The aim is to find, among 11 crystals that contain tin, a crystal whose effective electron mass comes to 0.30 mₑ within 0.01 mₑ. The effective electron mass of one candidate at a time is calculated with LDA in GPAW 26.7.0. The crystal structures used here had already been relaxed with PBEsol before these calculations were run. Earlier calculations give the minimum direct gap of each candidate, and these values are listed in the following table.

| candidate | minimum direct gap (eV) |
|---|---|
| SnSb2O6 (P-31m) | 1.45 |
| SnSiO4 (I4_1md) | 2.36 |
| Hf2GeSnO8 (Cmmm) | 1.87 |
| SrCaSn2O6 (Fm-3m) | 1.44 |
| BaSn2PbO6 (P4/mmm) | 1.78 |
| Mg4SiSnO8 (P3m1) | 2.90 |
| GeSnO4 (F-43m) | 1.78 |
| HfSnPb2O6 (I4mm) | 2.61 |
| Si2GeSnO8 (Pmmm) | 2.04 |
| Si2GeSnO8 (C2/m) | 2.51 |
| GeSnO4 (Pmn2_1) | 0.92 |

The choice of candidates followed a trend seen in earlier results for crystals that contain tin, where a larger minimum direct gap mostly comes with a larger effective electron mass.

Calculating SrCaSn2O6 first yields an effective electron mass of 0.21 mₑ. The value falls short, so SnSiO4 is calculated next, as its minimum direct gap of 2.36 eV is larger. This gives 0.28 mₑ. A linear estimate from the last two results suggests a minimum direct gap of about 2.62 eV. Among the crystals not yet calculated, HfSnPb2O6 is the closest, at 2.61 eV, and its result is 0.32 mₑ. A straight line through the last two results puts the target at a minimum direct gap of about 2.48 eV. Of the candidates left, Si2GeSnO8 (C2/m) comes closest, with 2.51 eV, and gives 0.31 mₑ. This crystal is therefore the one the search was looking for, found after four runs.